Calculations with vdW-DF-cx, done in SIESTA, are used to find the share of Al replaced by In at which the band gap of Al3GaO6 (R3) comes to 4.588 eV, within a tolerance of 0.200 eV. For reference, the available settings are 0, 33.3, 66.7 and 100 %, and no others.

The search starts at 66.7 %, with a result of 1.881 eV. The first value falls short of the target. A second run at 33.3 % shows the direction of change and gives 2.903 eV. Continuing in the same direction, the next run is at 0 %, with a result of 4.530 eV. The value is now close enough to 4.588 eV, and the search ends after three runs.